Selecting one of the films that contain niobium by surface energy

Using Quantum ESPRESSO with PBEsol, the surface energy is calculated for candidates from 10 films that contain niobium, one at a time, until one reaches 0.529 J/m² within 0.100 J/m².

The mean nearest-neighbour distance of each candidate is known from earlier calculations and is listed below.

| candidate | crystal structure | film | mean nearest-neighbour distance (Å) |
|---|---|---|---|
| NbCoO4(110) | C2/m | 3.6 Å | 1.836 |
| NbMoN2(11-20) | P-6m2 | 5.9 Å | 2.064 |
| Nb2W3(010) | Fmmm | 6.8 Å | 2.722 |
| Ti4NbN5(001) | Immm | 7.5 Å | 2.007 |
| NbGaO4(100) | C2/m | 11.9 Å | 1.890 |
| Nb2C(100) | Pnma | 5.4 Å | 2.110 |
| NbPd3(100) | I4/mmm | 3.9 Å | 2.605 |
| NbVO4(100) | Imm2 | 7.9 Å | 1.835 |
| NbVN2(11-20) | P-6m2 | 8.5 Å | 2.028 |
| NbAlO4(100) | C2/m | 17.4 Å | 1.861 |

Earlier results for films that contain niobium show that those with a larger mean nearest-neighbour distance mostly have a higher surface energy, and this guides the choice of candidates.

NbMoN2(11-20) is taken first, and its surface energy is 2.043 J/m². With the value above the target, a candidate with a smaller mean nearest-neighbour distance is needed, and NbVO4(100) (1.835 Å) gives 0.573 J/m². That matches the target of 0.529 J/m² to within tolerance, so this crystal is the one sought, found after two runs.